### Al4GaP5 (I-4m2): in-plane stress controlled by biaxial strain in the (001) plane

Target: an in-plane stress of 1.27 GPa ± 0.10 GPa for Al4GaP5 (I-4m2). Setting varied: biaxial strain in the (001) plane. Method: PET-MAD-S 1.6, run in UPET 0.3.1. Runs are possible only at the following settings: -1, -0.5, +0.5 and +1 %.

A first run at -1 % yields -1.30 GPa.

So far the value is too low, and more stretching needs more tensile stress. Hence the next run uses -0.5 %. Result: -0.64 GPa.

A straight line through the last two runs reaches the target at about +0.95 %. The nearest available setting is +1 %, which gives 1.21 GPa.

This matches the target of 1.27 GPa within the tolerance, so the search ends after three runs.